Among 10 films that contain cadmium, we search for one with a surface energy of 0.22 J/m² within 0.01 J/m², calculating each candidate separately with PBE in GPAW.

Earlier calculations provide the mean nearest-neighbour distance of each candidate, as listed below.

\begin{tabular}{lrrr}
\hline
candidate & crystal structure & film & mean nearest-neighbour distance (Å) \\
\hline
CdGeAs2(110) & I-42d & 8.6 Å & 2.4949 \\
CdS(10-10) & wurtzite & 14.6 Å & 2.5151 \\
ZnCd2S3(100) & I-4m2 & 4.1 Å & 2.3775 \\
HgCdTe2(11-20) & P3m1 & 11.7 Å & 2.8194 \\
CdSn2Te2Se(010) & P2\_1/m & 8.8 Å & 2.8273 \\
CdSe(10-10) & wurtzite & 11.4 Å & 2.6234 \\
BaCdSbF(100) & P4/nmm & 4.6 Å & 2.6951 \\
ZnCdTe2(11-20) & R3m & 6.8 Å & 2.6785 \\
CdCu2Sn(11-20) & P-6m2 & 4.2 Å & 2.5944 \\
CdBiS2Br(100) & C2/m & 13.2 Å & 2.6090 \\
\hline
\end{tabular}

The choice was guided by earlier results for films that contain cadmium, among which those with a larger mean nearest-neighbour distance mostly have a lower surface energy.

1. The first candidate is ZnCd2S3(100), and its surface energy comes out as 0.29 J/m².
2. Because this is too high, we move to a larger mean nearest-neighbour distance and calculate CdGeAs2(110), whose mean nearest-neighbour distance is 2.4949 Å. This gives 0.46 J/m².
3. CdGeAs2(110) moves the result away from the target instead of closer, so other factors besides the mean nearest-neighbour distance matter. The search goes on. Since the value is too high, the next candidate is ZnCdTe2(11-20), with a larger mean nearest-neighbour distance of 2.6785 Å. Its result is 0.22 J/m².

The result matches the target of 0.22 J/m² within the tolerance, so this crystal is the one sought.